## The biaxial strain in the (10-10) plane at which Si3Ge2Sn (P3m1) attains a prescribed strain normal to the plane

At which biaxial strain in the (10-10) plane does the strain normal to the plane of Si3Ge2Sn (P3m1) come to 0.82 %, within a tolerance of 0.20 %? Calculations with PBEsol, carried out in VASP, are used to answer this. Runs were possible at -2.4, -1.2, +1.2 and +2.4 % only, and the discussion below is confined to these settings.

The search begins at +2.4 %, where the result is -1.70 %. At -1.2 %, the calculation gives 0.83 %. This setting was selected because the preceding value was too low and because a crystal that is stretched in a plane usually gets thinner across it. The deviation from the target is within the tolerance. The search is accordingly complete after two runs.